Which of 11 crystals of space group Pm-3m that contain sulfur has a Debye temperature of 299 K, within 10 K? To answer this, the Debye temperature of one candidate after another is calculated with PBEsol in VASP 6.6.1.

Each candidate's mean atomic mass, which is already available, is given in the table below.

\begin{tabular}{lr}
\hline
candidate & mean atomic mass (u) \\
\hline
Y4Se3S & 78.07 \\
SrPb3S4 & 104.68 \\
CdSn3S4 & 74.60 \\
SrCa3S4 & 42.01 \\
K8Se3S & 48.48 \\
Mg4Te3S & 64.01 \\
Mg3ZnS4 & 33.32 \\
Ca4SeS3 & 41.93 \\
Ba4SO3 & 78.67 \\
Y4PS3 & 60.35 \\
Sc3MnS4 & 39.76 \\
\hline
\end{tabular}

Among crystals of space group Pm-3m that contain sulfur, a higher mean atomic mass has mostly gone together with a lower Debye temperature in earlier results, and the search uses this as a guide.

For SrCa3S4, the first candidate, the result is 420 K. To bring the value down toward the target, we move to a higher mean atomic mass with Y4PS3, whose mean atomic mass is 60.35 u. Its result is 422 K. The calculation for Y4PS3 did not follow the rule of thumb, as its result lies further from the target. The mean atomic mass is thus only a rough guide, and the search proceeds. Since the last result is too high, Y4Se3S is chosen next for its higher mean atomic mass of 78.07 u. The calculation gives 300 K. The result falls within the tolerance, so this crystal is the one sought, found after three runs.